The target is a strain normal to the plane of 2.8 % for HfTiCrN3 (P3m1), to within 0.3 %. Runs with SevenNet-0 in SevenNet at different values of the biaxial strain in the (0001) plane are used to locate it. The available settings for this search are -2, -1, +1 and +2 %, so the answer has to be taken from these alone.

At -1 %, the starting point, the result is 1.5 %. Because a crystal that is stretched in a plane usually gets thinner across it, a result that is too low tells us which side of the range to try next. We therefore choose -2 % and obtain 2.9 %. After two runs, the setting -2 % gives 2.9 % and satisfies the target. Between the runs, the interpolated setting for exactly 2.8 % is about -1.93 %.